Task: among 17 crystals of space group Cm, locate one whose band gap lies within 0.200 eV of 4.410 eV. Each candidate gets its own PBE calculation in CP2K 2026.2. Earlier calculations give the formation energy for each candidate, listed in the table below.

| candidate | formation energy (eV/atom) |
|---|---|
| AlGaS3 | −0.82 |
| Al3Sb2P | −0.30 |
| Ga2B3As2N3 | −0.13 |
| HfCdO3 | −2.47 |
| Sc2ZrSiO7 | −3.24 |
| Ta5NbC2N4 | −1.00 |
| NaLaZr2O6 | −3.15 |
| Al2GaInSb4 | −0.14 |
| Zr2TiPb3O9 | −2.42 |
| ScBiO3 | −2.23 |
| In5Ag4Au3 | −0.08 |
| Na2Pt4Se3S3 | −0.60 |
| HfW2SnN4O4 | −1.32 |
| Si3Ge9Sn4 | 0.09 |
| AlInB10As12 | 0.13 |
| Al3In3Sb2As2P2 | −0.28 |
| Al3GaB2N6 | −0.99 |

For crystals of space group Cm, earlier results link a higher formation energy to a smaller band gap in most cases. That guides which candidate comes next.

Starting candidate Na2Pt4Se3S3. Result: 0.878 eV.

That is too low, so we move to a crystal with a lower formation energy: Sc2ZrSiO7, at −3.24 eV/atom. It gives 4.350 eV.

This crystal is the one the search looks for, so it stops here.